For BaZr2PbO6 (Amm2), we look for the biaxial strain in the (001) plane that brings the band gap to 3.34 eV, allowing a tolerance of 0.01 eV. Each run is a calculation with PBEsol in Quantum ESPRESSO 7.5. We should keep in mind that runs can only be made at the following settings: -2.4, -1.2, 0, +1.2 and +2.4 %.

A first run at 0 % yields 3.28 eV. That is too low, and from one run we cannot tell which way to go. So we try −2.4 % as well, which gives 3.40 eV. Treating the last two runs as lying on a straight line, the target falls at about −1.2 %. At −1.2 %, the nearest available setting, we find 3.34 eV. The result is close enough to the target of 3.34 eV, and no further runs are needed.

The table below lists every run described above, in the order in which they were made.

| strain (%) | band gap (eV) |
|---|---|
| 0 | 3.28 |
| −2.4 | 3.40 |
| −1.2 | 3.34 |